# A target minimum direct gap among crystals that contain titanium

Target: a minimum direct gap of 1.2 eV, within 0.1 eV, among 10 crystals that contain titanium. Each candidate is calculated with r2SCAN in VASP, one after the other.

The table below collects the mean nearest-neighbour distance of all candidates, as obtained in earlier calculations.

```
candidate    structure  mean nearest-neighbour distance (Å)
BaTiSO2         P4/mmm                                 2.29
ZrHf2TiO8           P2                                 2.01
Ba2SrTi3O9        Pmm2                                 2.09
Hf2TiGeO8           P2                                 1.93
Sr2ZrTiO6         Pmm2                                 2.10
ZrTi2Ge3O9      P4/mmm                                 2.08
ZrHfTiSiSe8        I-4                                 2.44
CsLaTi2O6       P4/mmm                                 2.14
HfTi2SiO8           Pm                                 1.89
HfTi2Pb3O9      P4/mmm                                 2.13
```

Earlier results for crystals that contain titanium show that those with a larger mean nearest-neighbour distance mostly have a smaller minimum direct gap. The search uses this to choose the next candidate.

1. The first run, for ZrTi2Ge3O9, yields a minimum direct gap of 1.6 eV.
2. To lower the result, the search moves to a larger mean nearest-neighbour distance, choosing HfTi2Pb3O9 (2.13 Å). Its result is 2.0 eV.
3. The rule of thumb fails for HfTi2Pb3O9, whose result is further from the target. Other factors besides mean nearest-neighbour distance play a part, and the search continues. With the value too high, BaTiSO2 follows, with a larger mean nearest-neighbour distance of 2.29 Å. It yields 1.2 eV.

This crystal meets the target of 1.2 eV, found after three runs.